Which of 14 cadmium-doped crystals has a change in volume per atom of -0.86 %, within 0.10 %? We calculate the change in volume per atom for one candidate at a time, with PBE+D3(BJ) in VASP 6.6.1. Earlier work gives us the distance to the site's neighbours for all candidates. The table collects them.

| candidate | crystal structure | defect | mean distance to neighbours (Å) |
|---|---|---|---|
| Sb2SeSI2 | Pmn2_1 | Cd-doped, cell of 24 atoms | 2.7180 |
| BiSbTeSe2 | R3m | Cd-doped, cell of 35 atoms | 2.9874 |
| GaAlAs2 | P-4m2 | Cd-doped, cell of 32 atoms | 2.5866 |
| GaIn3Se3S | P3m1 | Cd-doped, cell of 32 atoms | 2.6710 |
| GaInSe2 | R3m | Cd-doped, cell of 28 atoms | 2.6352 |
| Bi2BrClO2 | Imma | Cd-doped, cell of 24 atoms | 2.3969 |
| GaIn3Se2S2 | P3m1 | Cd-doped, cell of 32 atoms | 2.5985 |
| BiSb3Te6 | R3m | Cd-doped, cell of 30 atoms | 3.0490 |
| AuBr | P4_2/ncm | Cd-doped, cell of 32 atoms | 2.8849 |
| GaInS2 | R3m | Cd-doped, cell of 28 atoms | 2.6167 |
| BiSbTe2S | R3m | Cd-doped, cell of 35 atoms | 2.9061 |
| CuSnO2 | P4mm | Cd-doped, cell of 32 atoms | 2.3174 |
| GaIn3N4 | P-43m | Cd-doped, cell of 32 atoms | 2.2505 |
| BiIO | P4/nmm | Cd-doped, cell of 24 atoms | 2.3922 |

The choice follows a trend from earlier results for cadmium-doped crystals: a larger distance to the site's neighbours mostly comes with a smaller change in volume per atom.

1. Candidate one is Cd-doped BiSbTeSe2. The calculation gives -1.16 %.
2. The value falls short. We choose Cd-doped BiSbTe2S, whose distance to the site's neighbours of 2.9061 Å is smaller. The calculation yields -0.94 %.

This is the crystal we are looking for, so the search ends.